We now use VASP 6.6.1 and HSE06 to find out at what share of Ga replaced by In the lattice parameter a of Ga2S3 (Cc) comes to 11.913 Å, allowing a tolerance of 0.030 Å. Each calculation has to use one of the settings listed here: 0, 25, 50 and 75 %.

The first run, at 25 %, gives 11.540 Å. Too low, then. One run alone does not show the direction, so we also run at 75 %, which gives 11.916 Å. This is within the tolerance, so the search ends here.